**The refractive index of crystals of three elements and the search for a set value**

The search covers 10 crystals of three elements. Target: a refractive index of 2.084, within 0.030. Each run is one PBE calculation in VASP for one candidate. From earlier calculations, the band gap of each candidate is known:

| candidate | band gap (eV) |
|---|---|
| Mg2ZrO4 (spinel) | 4.514 |
| ScGa3O6 (R3) | 3.072 |
| ScBO3 (R-3c) | 4.135 |
| Li4I3Cl (Pm-3m) | 4.314 |
| Sc3AlN4 (P-43m) | 2.428 |
| SiGe3C4 (P-43m) | 1.766 |
| CeHfO4 (P4/mmm) | 1.829 |
| CsMgF3 (cubic perovskite) | 6.699 |
| Ti3SiO8 (Immm) | 1.543 |
| ZrTiO4 (P-4m2) | 2.371 |

In crystals of three elements, band gap and refractive index mostly move in opposite directions: a larger band gap goes with a lower refractive index. Earlier results show this, and we use it here. For Sc3AlN4, the first candidate, the refractive index is 2.514. The result is above the target. Next: a crystal with a larger band gap, namely ScBO3 (4.135 eV). Result: 1.977. The result is below the target. Next: a crystal with a smaller band gap, namely ScGa3O6 (3.072 eV). Result: 2.143. Result: no match. By the search rule and the data so far, the band gap should lie between 3.072 eV and 4.135 eV. The remaining candidates all fall outside this range. Closest result: ScGa3O6, with 2.143.